Finding the biaxial strain in the (110) plane that gives Ni3Pt (Cu3Au type) a chosen density

The aim is to find the biaxial strain in the (110) plane at which the density of Ni3Pt (Cu3Au type) reaches 12.860 g/cm³, within 0.030 g/cm³. Calculations with PET-OMat-S in UPET 0.3.1 answer this. Each calculation must use one of the settings -2, -1, 0, +1 and +2 %. Settings outside this list are not available.

At 0 %, the result is 12.724 g/cm³. It is known that stretching a crystal usually lowers its density. With the current value too low, this fixes the side on which the next setting lies. The run at -1 % gave 12.874 g/cm³. The result meets the target of 12.860 g/cm³ within the tolerance. No further run is needed, and the search ends after two runs. Between the runs, the value 12.860 g/cm³ is crossed at about -0.91 %, according to interpolation.